Which of these 9 crystals that contain gallium has a band gap of 4.115 eV, within 0.100 eV? I calculate the band gap one candidate at a time, with mBJ in VASP. Structural relaxation was done separately, with PBEsol.

The mean atomic mass of each candidate is already known:

| candidate | structure | mean atomic mass (u) |
|---|---|---|
| Y2GaInO6 | P-6m2 | 45.8 |
| AlGaBN3 | P3m1 | 24.9 |
| YScGaN3 | P3m1 | 40.9 |
| AlGa2As3 | P6_3mc | 65.2 |
| AlGaO3 | Cm | 28.9 |
| MgGa2GeN4 | Pmm2 | 36.6 |
| Sc2Al3GaN6 | Cm | 27.1 |
| YScGaN3 | Imm2 | 40.9 |
| Ga2InN3 | R3 | 49.4 |

I rely on a trend seen in earlier results for crystals that contain gallium: a higher mean atomic mass usually means a smaller band gap.

First candidate: MgGa2GeN4. Result: 2.213 eV.

Below target. The next choice is AlGaBN3, with a lower mean atomic mass of 24.9 u, giving 4.185 eV.

That is the crystal sought. I needed two runs to find it.